Aim: find the pressure at which Ta2Nb2CN3 (I4/mmm) has a density of 12.01 g/cm³, within 0.02 g/cm³, using PBEsol in VASP. We can run at 0, 2.5, 5, 7.5 and 10 GPa only.

First run at 0 GPa: 11.75 g/cm³. Because pressure raises the density, a value that is too low points to 2.5 GPa as the next setting. It gives 11.84 g/cm³.

A straight line through the two latest runs hits the target at about 7.2 GPa. At 7.5 GPa, the nearest available setting, the result is 12.01 g/cm³. The target, 12.01 g/cm³, is reached within tolerance, so the search ends here after three runs.